We looked among 11 films that contain carbon for one whose ionisation energy came to 6.30 eV, within 0.10 eV, calculating one candidate after another with HSE06@PBE in GPAW. The calculations started from structures that had already been relaxed with r2SCAN. For each candidate, the band gap was known from previous calculations. These values are collected in the following table.

| candidate | crystal structure | film | band gap (eV) |
|---|---|---|---|
| Na2PtC2(11-20) | P-3m1 | 9.1 Å | 0.851 |
| BaMgC2O6(11-20) | R-3m | 10.1 Å | 5.931 |
| CsCSN(100) | Pnma | 15.9 Å | 5.160 |
| K2PtC2(11-20) | P-3m1 | 7.8 Å | 1.159 |
| SrC2(110) | I4/mmm | 14.6 Å | 2.932 |
| MgCd2C3N6(010) | C2/m | 10.3 Å | 3.386 |
| GeSiC2(100) | P-4m2 | 4.7 Å, H-capped | 3.697 |
| KCSN(010) | Pbcm | 6.6 Å | 5.452 |
| MgAl2C2(10-11) | P-3m1 | 5.2 Å | 2.009 |
| K4HfCS6(010) | Imm2 | 11.3 Å | 2.837 |
| Cs2PtC2(11-20) | P-3m1 | 5.8 Å | 1.230 |

Among films that contain carbon, a larger band gap had mostly gone together with a higher ionisation energy in earlier results. The search made use of this. The first candidate was BaMgC2O6(11-20), with an ionisation energy of 7.94 eV. That was too high, so the next candidate had a smaller band gap: MgCd2C3N6(010), with 3.386 eV. It gave 5.74 eV. Joining the last two results with a straight line suggested a band gap near 4.034 eV. GeSiC2(100), at 3.697 eV, was the nearest remaining choice and gave 5.49 eV. GeSiC2(100) went against the rule of thumb and moved the result away from the target. Other factors besides the band gap were at work, and the search continued. Since the value was below the target, CsCSN(100) was tried next, with a larger band gap of 5.160 eV. The result was 6.24 eV. The match was close enough to 6.30 eV, and the search among the crystals ended with this one.